Reaching a chosen mean nearest-neighbour distance in CdCu2SnO4 (P-3m1) by adjusting the biaxial strain in the (10-10) plane

We determine the biaxial strain in the (10-10) plane at which the mean nearest-neighbour distance of CdCu2SnO4 (P-3m1) reaches 1.8950 Å within 0.0005 Å, using PBEsol calculations in VASP. We considered exclusively the values -0.5, 0, +0.5 and +1 %.

At 0 %, the initial calculation yields 1.8997 Å. Physical reasoning sets the next step: stretching a crystal usually moves its atoms apart. As the value is too high, the search continues at -0.5 % and obtains 1.8952 Å. Agreement with the target of 1.8950 Å is within the tolerance, which concludes the search after two runs.